## Dependence of the Drude plasma energy of Zr2Ag (I4/mmm) on the biaxial strain in the (001) plane and search for a target value

For Zr2Ag (I4/mmm), the biaxial strain in the (001) plane is sought at which a Drude plasma energy of 4.05 eV is obtained, with a tolerance of 0.02 eV. All runs were carried out with PBEsol in the unnamed plane-wave code. Only the settings -0.75, 0, +0.75 and +1.5 % could be sampled in the runs.

A first run at 0 % gives 4.15 eV. The result exceeds the target. The direction of change cannot be inferred from one run alone, so a second run is made at +1.5 %. It gives 3.90 eV.

A straight line through the last two results reaches the target at about +0.60 %. The nearest available setting, +0.75 %, gives 4.05 eV. With 4.05 eV at +0.75 %, the target is met. In total, three runs were required.